Target mean nearest-neighbour distance of Zn3CdO4 (Cm) via control of biaxial strain in the (001) plane

The question is at which biaxial strain in the (001) plane the mean nearest-neighbour distance of Zn3CdO4 (Cm) equals 2.0334 Å, to within 0.0006 Å. It is answered by PBE calculations carried out in VASP. Runs are available only at the following settings: 0, +0.75, +1.5 and +2.25 %.

At 0 %, the calculated value is 2.0289 Å. As stretching a crystal usually moves its atoms apart, a value that is too low indicates on which side to continue. The next run uses +1.5 % and yields 2.0371 Å. From a linear estimate the target lies at about +0.82 %. At +0.75 %, the nearest available setting, the value is 2.0330 Å. The tolerance is met. No further runs are made.